Among 14 crystals of two elements, we look for an effective hole mass of 0.577 mₑ, allowing 0.070 mₑ. Candidates are calculated one after another with PBE+D3(BJ) in Quantum ESPRESSO 7.5. Earlier calculations give the band gap of each candidate, listed below.

| candidate | structure | band gap (eV) |
|---|---|---|
| Li2P3 | C2/m | 0.826 |
| RbBr | rock salt | 4.361 |
| AuCl | P4_2/ncm | 1.851 |
| AsI3 | R-3 | 1.982 |
| CsF | rock salt | 5.427 |
| GeC | P6_3/mmc | 0.982 |
| Na3Sb | Fm-3m | 0.624 |
| Li2As3 | C2/m | 0.502 |
| NaH | rock salt | 3.876 |
| Rb3Sb | Fm-3m | 0.612 |
| MgS | rock salt | 2.852 |
| P2S3 | P-1 | 1.688 |
| SeO2 | Pmc2_1 | 3.527 |
| AlAs | zinc blende | 1.438 |

In earlier results for crystals of two elements, candidates with a larger band gap were mostly those with a larger effective hole mass. This informs which one we try next. The first candidate is AsI3, with an effective hole mass of 0.944 mₑ. The result is above the target. Next is GeC, with a smaller band gap of 0.982 eV, giving 0.541 mₑ. This crystal fits the search, and no further candidates need to be checked.